### Setting the longitudinal speed of sound of Zn2AlAgSe4 (I-42m) by share of Se replaced by S

At which share of Se replaced by S does the longitudinal speed of sound of Zn2AlAgSe4 (I-42m) reach 4.79 km/s, within 0.05 km/s? PET-MAD-S 1.6 calculations in UPET answer this. No setting other than 0, 25, 50, 75 and 100 % can be run.

A first calculation at 50 % returns 4.55 km/s.

Below the target, and with one run the way to go is unclear. The run at 100 % gives 5.11 km/s.

Drawing a straight line through the last two points puts the target near 71 %. At 75 %, the nearest available setting, the value is 4.78 km/s.

The result lies close enough to 4.79 km/s, within the tolerance, and the search is complete.

Each run mentioned above appears in the table below, earliest first.

```
share replaced (%)  longitudinal speed of sound (km/s)
50                                                4.55
100                                               5.11
75                                                4.78
```